**A screen of crystals that contain lead by volume per atom**

This part of the data set asks which of 13 crystals that contain lead has a volume per atom of 15.530 Å³, within 0.900 Å³. The volume per atom is calculated for one candidate at a time with r2SCAN in the unnamed plane-wave code.

Below, the candidates are listed with their mean atomic mass, which did not need to be calculated for the search.

```
candidate   structure  mean atomic mass (u)
CdPb3S4         Pm-3m                 107.8
CuPb2O3          Immm                  87.7
Pb4Te3Se          R3m                 161.3
SrHfSnPbO6       Pmmm                  68.8
BaTi2PbO6      P4/mmm                  53.6
ZrTi2Pb3O9       Pmm2                  63.5
PbSbS2Br         C2/m                  94.6
SiGe4Sn2Pb         Pm                  95.4
Ba3HfPb2O9     P4/mmm                  76.6
Ni3SnPbS2        R-3m                  80.9
SiPb        rock salt                 117.6
Cs2Pb2IBr5     I4/mmm                 120.7
SiGe2PbO8        Pmmm                  42.4
```

Earlier results for crystals that contain lead show that those with a higher mean atomic mass mostly have a larger volume per atom. This guides the choice of candidates. The first candidate is SiPb, and its volume per atom comes out as 24.576 Å³. The last result is too high, so a crystal with a lower mean atomic mass is next: CuPb2O3, whose mean atomic mass is 87.7 u. It gives 15.087 Å³. This crystal meets the target of 15.530 Å³, which ends the search.